Using SevenNet-l3i5 in SevenNet 0.13.0, we calculate the substitution energy of candidates from a set of 13 indium-doped crystals, one at a time, until one lies within 0.1 eV of 0.7 eV.

Here are the distances to the site's neighbours of the candidates, all from earlier calculations.

| candidate | crystal structure | defect | mean distance to neighbours (Å) |
|---|---|---|---|
| SiGe3 | P3m1 | In-doped, cell of 32 atoms | 2.6100 |
| MnCo2Si | Heusler | In-doped, cell of 32 atoms | 2.5816 |
| Nb3W | Fm-3m | In-doped, cell of 32 atoms | 2.9141 |
| Si4SnC5 | P3m1 | In-doped, cell of 40 atoms | 2.1541 |
| MgGa3Ni4 | R-3m | In-doped, cell of 32 atoms | 2.6308 |
| AuIrMo6 | Pm-3 | In-doped, cell of 32 atoms | 2.8606 |
| Cd5Te4S | R3m | In-doped, cell of 30 atoms | 2.7734 |
| SrTiO3 | cubic perovskite | In-doped, cell of 40 atoms | 2.0979 |
| CdHg2S3 | P3m1 | In-doped, cell of 24 atoms | 2.5320 |
| Cd2Hg2Te3Se | R3m | In-doped, cell of 32 atoms | 2.8692 |
| Cd3Hg2Te5 | R3m | In-doped, cell of 30 atoms | 2.8859 |
| CaSnF6 | R-3 | In-doped, cell of 32 atoms | 2.1077 |
| PbS | rock salt | In-doped, cell of 32 atoms | 2.8493 |

Among indium-doped crystals, a larger distance to the site's neighbours mostly goes with a lower substitution energy, according to earlier results. That helps us decide which candidate to try.

1. The first candidate is In-doped AuIrMo6, and its substitution energy comes out as 0.0 eV.
2. The value is below the target, so we go to a smaller distance to the site's neighbours. In-doped PbS, with 2.8493 Å, gives 0.4 eV.
3. To bring the result up, we choose In-doped Cd5Te4S, whose distance to the site's neighbours of 2.7734 Å is smaller. Its result is 0.2 eV.
4. The result for In-doped Cd5Te4S breaks the rule of thumb, a reminder that the distance to the site's neighbours is not the only factor. The search continues. Since the result is too low, the next candidate should have a smaller distance to the site's neighbours. We take In-doped MgGa3Ni4 (2.6308 Å) and get 0.7 eV.

This is the crystal we were looking for, so the search stops here.